**Finding the wanted band gap among crystals that contain zinc**

Among 11 crystals that contain zinc, I look for one with a band gap of 0.8 eV, within 0.1 eV, calculating one candidate at a time with r2SCAN in VASP. The geometries are those relaxed with PBE, a separate step with another method.

The mean atomic mass is known for all candidates, as listed below.

<table>
<tr><th>candidate</th><th>structure</th><th>mean atomic mass (u)</th></tr>
<tr><td>Zn3AlInO6</td><td>R3m</td><td>39.45</td></tr>
<tr><td>ZnPbS2</td><td>P4/mmm</td><td>84.17</td></tr>
<tr><td>Zn5Hg3S8</td><td>P3m1</td><td>74.07</td></tr>
<tr><td>ScZnTlC2</td><td>P-4m2</td><td>67.75</td></tr>
<tr><td>MgZnO2</td><td>P-4m2</td><td>30.42</td></tr>
<tr><td>ZnIn2O4</td><td>spinel</td><td>51.29</td></tr>
<tr><td>Cu2ZnSnS4</td><td>I-4</td><td>54.93</td></tr>
<tr><td>Zn4CdS5</td><td>R3m</td><td>53.42</td></tr>
<tr><td>Sc2ZnPbO6</td><td>P-6m2</td><td>45.85</td></tr>
<tr><td>Zn3Cd2TeS4</td><td>R3m</td><td>67.68</td></tr>
<tr><td>MgZnO2</td><td>Pmn2_1</td><td>30.42</td></tr>
</table>

Among crystals that contain zinc, a higher mean atomic mass mostly goes with a smaller band gap, according to earlier results. That guides which candidate I try. First comes Zn4CdS5. Its band gap is 2.0 eV. Too high, so I move to a higher mean atomic mass. Zn5Hg3S8 has 74.07 u and comes out at 0.8 eV. This meets the target 0.8 eV within the tolerance, and the search ends with this crystal.